Suppose we need the band gap of Sr3HfTiO7 (I4mm) to be 2.228 eV, to within 0.010 eV. At which biaxial strain in the (001) plane does that happen? Calculations with r2SCAN in VASP can tell us. Keep in mind that runs can only be done at the following settings: -2.4, -1.2, 0, +1.2 and +2.4 %.

Starting at 0 %, the result is 2.294 eV. Too high so far. One run is not enough to tell the direction, so the next calculation is at -2.4 %, giving 2.441 eV. Next, we draw a straight line through the last two points. It meets the target near +1.1 %, so we run at +1.2 %, the closest setting, and get 2.231 eV. This result is close enough to the target of 2.228 eV, and the search stops here after three runs.

All of the runs discussed so far are collected in the following table, from first to last.

| strain (%) | band gap (eV) |
|---|---|
| 0 | 2.294 |
| -2.4 | 2.441 |
| 1.2 | 2.231 |